Target: a lattice parameter b of 3.7205 Å, within 0.0300 Å. Candidates: 10 crystals of space group P2/m that contain selenium. Method: rVV10 in the unnamed plane-wave code, one calculation at a time.

For each candidate the mean atomic mass is available in advance:

```
candidate  mean atomic mass (u)
Bi4Te4SeS                   146
Sb4Te4SeS                   111
TiSnSe4                      80
As4Te4SeS                    92
TiMoSe4                      77
GeSeS                        61
SiSeS                        46
SnSeS                        77
ZrMoSe4                      84
HfTiSe2S2                    75
```

The choice rests on earlier results for crystals of space group P2/m that contain selenium. In these, the mean atomic mass and the lattice parameter b mostly rise together.

For Bi4Te4SeS, the first candidate, the calculation gives 4.3650 Å. The last result is too high. So a crystal with a lower mean atomic mass is next: As4Te4SeS, with 92 u. It gives 4.0226 Å. Too high. Next comes a crystal with a lower mean atomic mass, HfTiSe2S2 (75 u). Result: 3.6290 Å. A straight line through the last two results puts the target at a mean atomic mass of about 79 u. Of the candidates left, TiSnSe4 comes nearest, at 80 u. It gives 3.7329 Å. This crystal matches the target 3.7205 Å. The search stops after four runs.